# Determination of the biaxial strain in the (0001) plane at which Hg2SeS (P3m1) attains a target maximum zone-centre phonon frequency without LO shift

The question addressed was at which biaxial strain in the (0001) plane the maximum zone-centre phonon frequency without LO shift of Hg2SeS (P3m1) attains 277.0 cm⁻¹, within 2.0 cm⁻¹. It was answered by r2SCAN calculations performed with VASP. The accessible settings are restricted to -3.6, -2.4, -1.2 and 0 %, and no runs are possible at any other value.

The starting point was -2.4 %, for which 281.7 cm⁻¹ was found. The first value lies above the target. To establish which way to proceed, a second run was carried out at 0 %. The result was 267.7 cm⁻¹. The last two results, joined by a straight line, place the target at about -1.6 %. At -1.2 %, the nearest setting available, 274.2 cm⁻¹ was obtained. Between -2.4 % and -1.2 %, which are neighbours among the available settings, the target of 277.0 cm⁻¹ is passed, but neither of their results falls within the tolerance. The result closest to the target is that of -1.2 %, with 274.2 cm⁻¹. By a straight line between the two results, the target would be reached at about -1.6 %.